Calculations with PBEsol in the unnamed plane-wave code serve to determine the biaxial strain in the (0001) plane at which RuMo (WC type) reaches a Fermi velocity of 4.764 ×10⁵ m/s, within 0.050 ×10⁵ m/s. Calculations can be carried out only at the following settings: -1.2, 0, +1.2 and +2.4 %.

The search starts at 0 %, which gives 5.115 ×10⁵ m/s. The result lies above the target, but one run cannot tell which way to move. At +1.2 %, the second run gives 4.770 ×10⁵ m/s. The search is complete, since this value is within the tolerance.